# A crystal with the chosen maximum zone-centre phonon frequency without LO shift among crystals that contain zirconium

Among 12 crystals that contain zirconium, which one reaches a maximum zone-centre phonon frequency without LO shift of 815.5 cm⁻¹, to within 20.0 cm⁻¹? Candidates are calculated one by one with PBEsol in the unnamed code. The candidates and their known mean atomic masses are:

```
candidate   structure  mean atomic mass (u)
Zr6ZnSb2        P-62m                 95.14
ZrMo2CN2         Imm2                 53.86
Sr2ZrNbO6      P4/mmm                 45.54
ZrTi2VN4       P4/mmm                 36.74
ZrNb2CN2         P3m1                 52.84
Zr2TiPdSi4         Pm                 56.13
Zr2TiPb3O9       Amm2                 66.39
ZrHfO4         P2_1/m                 55.62
Zr2TaSi2       P4/mbm                 83.91
ZrTiPb2O6        Amm2                 64.95
Zr2SiGeO8        Cmm2                 34.26
ZrRu2Si2       I4/mmm                 69.91
```

The choice is guided by earlier results for crystals that contain zirconium. In these, crystals with a higher mean atomic mass mostly have a lower maximum zone-centre phonon frequency without LO shift.

First candidate: Zr2TiPb3O9, with a maximum zone-centre phonon frequency without LO shift of 765.8 cm⁻¹. Since the value is too low, a lower mean atomic mass is needed. Zr2TiPdSi4 has 56.13 u and gives 418.1 cm⁻¹. Against the tendency, Zr2TiPdSi4 moved the value away from the target. Mean atomic mass is clearly not all that counts. I continue. Since the value is too low, a lower mean atomic mass is needed. Zr2SiGeO8 has 34.26 u and gives 823.0 cm⁻¹. With this, the crystal that meets the target of 815.5 cm⁻¹ is found, and the search ends.